Task: set the strain along [100] under uniaxial stress so that the mean nearest-neighbour distance of Si3GeSnC3 (Pmm2) is 2.020 Å, within 0.001 Å. Method: PET-MAD-S 1.6. Program: UPET 0.3.1. Calculations can be done at -3, -1.5, 0, +1.5 and +3 % and at no other setting.

First run at 0 %. Result: 2.011 Å. Result so far: too low. From physics, stretching a crystal usually moves its atoms apart. The search therefore continues with +3 %, which gives 2.020 Å. This is within the tolerance. The search ends.